The task is to identify which of 11 crystals of space group P3m1 has a mean nearest-neighbour distance of 1.76 Å within 0.04 Å. Candidates are calculated one after another with PET-OMAD-S, using UPET. Known values of the mean atomic mass are collected for every candidate in the table below.

```
candidate,mean atomic mass (u)
InBiS2,97
B3SbAs2N2,42
Ge2Pb,117
LuYO3,62
Zn3HgSe4,89
Si4Ge3Sn2C3,50
AlIn2As3,80
K5NaSb2,58
HfMo5CN5,62
B2PN,17
Cd3Hg3SeS5,98
```

Among crystals of space group P3m1, earlier results indicate that the mean nearest-neighbour distance is mostly larger where the mean atomic mass is higher. This trend was used in selecting candidates.

The first candidate is AlIn2As3, for which a mean nearest-neighbour distance of 2.54 Å is obtained.

As the value exceeds the target, a candidate with a lower mean atomic mass is chosen, namely B3SbAs2N2 (42 u), which yields 1.77 Å.

As this value lies within the tolerance of the target, the search among the crystals was concluded with this candidate.